The goal is a density of 6.3 g/cm³, within 0.1 g/cm³, among 11 crystals that contain selenium. Each candidate is calculated in turn, using AM05 in VASP.

Known values of mean atomic mass for all candidates:

| candidate | mean atomic mass (u) |
|---|---|
| Y2MgSe4 (spinel) | 74.0 |
| Sc2Sn2Se5 (Cm) | 80.2 |
| AlGaIn2Se4 (Pm) | 80.3 |
| Pb3TeSeS (P3m1) | 143.4 |
| MgAlGaSe4 (I-4) | 62.4 |
| Ge4Se3S (Pm-3m) | 69.9 |
| Hg3Se2S (P3m1) | 132.0 |
| HfSn3Se2S6 (Cm) | 73.7 |
| HgPb2Se3 (P-3m1) | 142.0 |
| Cd4TeSe3 (Pmm2) | 101.8 |
| Ga4Ge2SeS (I-4) | 66.9 |

The choice is guided by earlier results for crystals that contain selenium: where the mean atomic mass is higher, the density is mostly higher as well.

A first run on Y2MgSe4 yields 4.4 g/cm³. With the result too low, we turn to Cd4TeSe3, which has a higher mean atomic mass (101.8 u). Result: 5.6 g/cm³. Too low. Moving to a higher mean atomic mass, we try Hg3Se2S (132.0 u) and get 7.8 g/cm³. After three runs, no untried candidate has a mean atomic mass between 101.8 u and 132.0 u, which is the range where the results and the search rule place the wanted crystal. Closest was Cd4TeSe3, with 5.6 g/cm³.